A target elastic constant C12 among crystals of space group P3m1

Goal: among 11 crystals of space group P3m1, one with an elastic constant C12 of 54.78 GPa, within 3.00 GPa. The elastic constant C12 is calculated per candidate with LDA in CP2K.

Earlier calculations give the mean nearest-neighbour distance for every candidate. These values are collected in the following table.

```
candidate  mean nearest-neighbour distance (Å)
Al2GaSb2P                               2.4882
GaAlN2                                  1.8931
Ge2Se3S                                 2.4990
Al4SbAs3                                2.4654
GaInN2                                  1.9849
ZnCd2Te3                                2.7008
ZnCd2S3                                 2.4033
SnPbCS                                  2.3472
AlIn2Bi3                                2.7921
Al4TeSeS2                               2.4221
AlGaInAs3                               2.4620
```

The search is guided by earlier results for crystals of space group P3m1: where the mean nearest-neighbour distance is larger, the elastic constant C12 is mostly lower.

1. First we calculate Ge2Se3S: the elastic constant C12 is 49.82 GPa.
2. We need a higher value and therefore a smaller mean nearest-neighbour distance. The next candidate, AlGaInAs3 (2.4620 Å), yields 41.83 GPa.
3. Against expectation, AlGaInAs3 moved the result away from the target. The mean nearest-neighbour distance alone does not decide, and the search continues. Since the value is below the target, the next choice is SnPbCS, whose mean nearest-neighbour distance is smaller at 2.3472 Å. The result is 52.73 GPa.

The result matches the target of 54.78 GPa, so this is the crystal sought. The search ends after three runs.